The question here is which biaxial strain in the (0001) plane brings the density of AlGaSbP (P3m1) to 4.148 g/cm³, within 0.010 g/cm³. We answer it with PBEsol calculations in Quantum ESPRESSO 7.5. Runs are possible at 0, +1, +2 and +3 %, and at no other settings.

The first run, at 0 %, gives 4.243 g/cm³. The value so far is too high. Since stretching a crystal usually lowers its density, the next setting to try is +2 %, which gives 4.114 g/cm³. The target lies between the results at 0 % and +2 %, so the next run is at +1 %, in between. It gives 4.177 g/cm³. The target of 4.148 g/cm³ turns out to lie in a gap between two neighbouring settings, +1 % and +2 %. Neither result is within the tolerance, so no setting qualifies. The closer one is +1 %, with 4.177 g/cm³, and a straight-line estimate between them places the target at about +1.5 %.